Searching among crystals of space group R3m that contain carbon for a chosen volume per atom

Suppose we need a crystal with a volume per atom of 22.446 Å³, within 0.400 Å³, and we have 11 crystals of space group R3m that contain carbon to choose from. The volume per atom is calculated with r2SCAN+rVV10 in the unnamed code, one candidate at a time. Before calculating anything, we collect the known mean atomic mass of every candidate in a table.

| candidate | mean atomic mass (u) |
|---|---|
| GeSn5C4 | 71.4 |
| NbSnPbC | 107.7 |
| GePb4C3 | 117.2 |
| HfSi6C7 | 30.8 |
| Hf3Si4Ge4C3 | 69.6 |
| NbSi6C7 | 24.7 |
| Si3Ge2Sn2C3 | 50.3 |
| Si2GeC | 35.2 |
| HfSiSnC | 84.3 |
| SnGeSiC | 57.9 |
| TaSbC2 | 81.7 |

Earlier work on crystals of space group R3m that contain carbon shows a trend that helps here, since a higher mean atomic mass tends to come with a larger volume per atom. Following this trend, we can pick the next candidate more sensibly. For SnGeSiC, the first candidate, the result is 17.404 Å³. The result is too low. Following our rule, we turn to NbSnPbC, which has a higher mean atomic mass of 107.7 u, and obtain 22.515 Å³. We have found a suitable crystal: NbSnPbC, with 22.515 Å³, after two runs in total.